### Target surface energy of NbSi2 (P6_422): scan over thickness of a film with (0001) faces

Calculations with PBEsol in GPAW were run for NbSi2 (P6_422) to find the thickness of a film with (0001) faces giving a surface energy of 2.530 J/m², within 0.003 J/m². Calculations were possible only at 4.4, 8.8, 13.1 and 17.5 Å, so the search was restricted to these settings.

At 8.8 Å, the first calculation gave 2.504 J/m².
Because the value was too low and one run could not tell the direction, the next run was placed at 13.1 Å. It gave 2.522 J/m².
The change was in the right direction but too small, so we went on to 17.5 Å and obtained 2.529 J/m².
This was close enough to the target, and we stopped the search at that point.

Each run described above appears in the table that follows, in the order in which it was carried out.

```
thickness (Å)	surface energy (J/m²)
8.8	2.504
13.1	2.522
17.5	2.529
```